The aim is to find, among 11 crystals that contain vanadium, one with an elastic constant C33 of 357.5 GPa, within 20.0 GPa. Candidates are calculated one by one with PET-OMAD-S in UPET 0.3.1.

Earlier calculations give the volume per atom of each candidate:

| candidate | volume per atom (Å³) |
|---|---|
| YVSe4 (I4_1/amd) | 26.9 |
| Ta3NbV2N6 (P321) | 10.6 |
| NbVC (P3m1) | 12.2 |
| HfV2CN2 (P3m1) | 9.6 |
| V2C (P-3m1) | 10.6 |
| V3MoN4 (P-6m2) | 8.7 |
| Zr2VC3 (P-3m1) | 11.3 |
| V2Ru3Ge2 (R3m) | 14.2 |
| Sc3V3N8 (P-6) | 14.2 |
| Ta2VC3 (P-3m1) | 10.2 |
| TaV5CN5 (P3m1) | 8.9 |

Earlier results for crystals that contain vanadium show that those with a larger volume per atom mostly have a lower elastic constant C33. This guides the choice of candidate. First: YVSe4. Result: 96.0 GPa. The last result is too low. A smaller volume per atom points to V2Ru3Ge2 (14.2 Å³), which gives 345.5 GPa. This crystal meets the target of 357.5 GPa, and the search ends after two runs.